Here's the question: at which biaxial strain in the (0001) plane does the maximum zone-centre phonon frequency without LO shift of Ti2SiGe (P-6m2) reach 408.3 cm⁻¹, to within 0.9 cm⁻¹? We answer it with r2SCAN calculations in VASP 6.6.1. The runs available to us cover -2.4, -1.6, -0.8 and 0 %, and nothing in between.

Starting with 0 %, the result is 396.6 cm⁻¹.
Look at where we started: an end of the range, and the value was already too low. Only one direction is left, so we go to -1.6 %, which gives 408.8 cm⁻¹.
That is within the tolerance, so we stop.
To get exactly 408.3 cm⁻¹, interpolation between the runs suggests about -1.534 %.